Using r2SCAN in the unnamed plane-wave code, I looked for the share of Hf replaced by Sn at which the lattice parameter c of HfO2 (P4_2/nmc) equals 5.4238 Å to within 0.0100 Å. I could only run the calculations at 0, 25, 50, 75 and 100 %, so the answer has to come from those settings.

I started at 25 % and got 5.2446 Å. The result is too low, and I do not yet know which way to turn. At 50 %, I get 5.2815 Å. Right direction, not far enough. The next run, at 75 %, gives 5.3657 Å. Drawing a straight line through the last two results, I expect the target near 92 %. I ran the closest available setting, 100 %, and got 5.4280 Å. This falls within the tolerance, and I stopped there.

I have gathered all of these runs in the table that follows, listed in the order I ran them.

| share replaced (%) | c (Å) |
|---|---|
| 25 | 5.2446 |
| 50 | 5.2815 |
| 75 | 5.3657 |
| 100 | 5.4280 |